Finding a crystal with the wanted minimum direct gap among crystals that contain cadmium

Which of these 8 crystals that contain cadmium has a minimum direct gap of 1.9 eV, within 0.1 eV? I calculated the minimum direct gap with HSE06 in the unnamed plane-wave code, one candidate at a time. The crystal structures were relaxed with PBE before these calculations.

The table below lists the mean atomic mass of each candidate, which was already known.

| candidate | structure | mean atomic mass (u) |
|---|---|---|
| V2Cd2O7 | C2/m | 40 |
| Zn2Ga2CdO6 | R3m | 44 |
| Cd4SiGeO8 | I-4 | 48 |
| Mg3CdO4 | P2/m | 31 |
| BaCdSeO | Pm | 86 |
| Zn4CdSnO6 | Cm | 49 |
| Zn2In2CdO6 | R3m | 52 |
| Cd3TeS2 | P3m1 | 88 |

The choice follows a trend seen earlier among crystals that contain cadmium, where a higher mean atomic mass mostly goes with a smaller minimum direct gap.

First candidate: Zn4CdSnO6, with 2.1 eV. Above the target, so I went to a higher mean atomic mass. Zn2In2CdO6 (52 u) gives 1.9 eV. That matches the target of 1.9 eV within the tolerance, so this crystal is the one, found after two runs.